# Search over biaxial strain in the (010) plane for a target density in Ga3Sb2P (Imm2)

The aim is to find the biaxial strain in the (010) plane for which Ga3Sb2P (Imm2) has a density of 5.25 g/cm³, with a tolerance of 0.01 g/cm³. Each run is a calculation with MACE-MPA-0 in MACE. Keep in mind that runs exist for -3.6, -2.4, -1.2 and 0 % only.

At -1.2 %, the first run gives 5.17 g/cm³. Given that the value is too low and that stretching a crystal usually lowers its density, the appropriate next setting is -2.4 %. It yields 5.25 g/cm³. This is within the tolerance, so the search stops here.